For H3SeC4 (P2_1/c), find the pressure that gives a band gap of 3.293 eV, within 0.020 eV. Method GLLB-SC, program GPAW. Structures were relaxed beforehand with HSE06+D3. The settings are limited to 0, 1, 2, 3 and 4 GPa.

Run 1, at 0 GPa, gives 3.672 eV. Value too high at the extreme setting of the first run. That leaves settings on one side only. Next: 2 GPa, giving 3.392 eV. The last two points, joined by a straight line, give about 2.7 GPa. Closest available is 3 GPa, giving 3.285 eV. The target of 3.293 eV is met within tolerance, so the search stops here.